At what pressure does the lattice parameter a of Ta2O5 (Cmmm) reach 3.8140 Å, to within 0.0030 Å? In this example we answer that question with PBEsol calculations in GPAW. You cannot pick any setting you like, though. A run can be carried out at 0, 2.5, 5 and 7.5 GPa only.

Starting at 0 GPa, we obtain 3.8489 Å. With the value currently too high, we can use the fact that pressure usually shortens the lattice parameters. This points us to 5 GPa, which gives 3.8196 Å. That step was in the right direction but fell short, so we continue to 7.5 GPa, which gives 3.8063 Å. So no available setting is close enough. The target of 3.8140 Å lies between the results of the neighbouring settings 5 GPa and 7.5 GPa, both outside the tolerance. We report 5 GPa as the closest, with 3.8196 Å, and note that a straight line between the two results reaches the target at about 6.1 GPa.